We look for an elastic constant C44 of 192.7 GPa, within 6.0 GPa, among 9 crystals of space group I4/mmm. One crystal is calculated at a time. The method is HSE06, and the program is the unnamed code. The table below lists the volume per atom of each candidate. These values come from earlier calculations.

| candidate | volume per atom (Å³) |
|---|---|
| AlCu2 | 12.668 |
| Ti2N2O | 13.923 |
| Ti3C2N | 9.731 |
| NbAl5Ni2 | 13.809 |
| TaNbGe | 17.188 |
| TaPt2 | 16.048 |
| V2Ga | 13.624 |
| HfTaGe | 18.270 |
| Mn2Al | 11.166 |

Among crystals of space group I4/mmm, a larger volume per atom usually goes with a lower elastic constant C44. The search uses this to pick the next candidate. The first candidate is V2Ga. Its elastic constant C44 comes out as 120.3 GPa. The last result is too low. A smaller volume per atom should help, so Mn2Al (11.166 Å³) is calculated. It gives 177.5 GPa. The last two results, joined by a straight line, suggest a volume per atom of about 10.513 Å³. Ti3C2N is nearest among those left, at 9.731 Å³. It gives 230.8 GPa. The search stops with no crystal found. To fit, a crystal would need a volume per atom of at least 9.731 Å³ and at most 11.166 Å³. This follows from the results of three runs and from the rule used to pick candidates. No remaining candidate has such a volume per atom. The nearest value came from Mn2Al, which has 177.5 GPa.